The biaxial strain in the (001) plane at which RhRu5 (C2/m) reaches the density I was after

For RhRu5 (C2/m), I searched for the biaxial strain in the (001) plane that sets its density to 11.897 g/cm³, within 0.020 g/cm³, using r2SCAN in VASP. I could only run the calculations at 0, +0.8, +1.6 and +2.4 %, so the answer has to come from those settings.

I started at 0 % and got 12.351 g/cm³. So far the value was too high. It is well established that stretching a crystal usually lowers its density, so the next setting to try was +0.8 %, and it gave 12.201 g/cm³. The linear estimate from the last two runs is about +2.42 %. The nearest setting I can use is +2.4 %, which gives 11.908 g/cm³. That is close enough to the target of 11.897 g/cm³, so the search ends after three runs.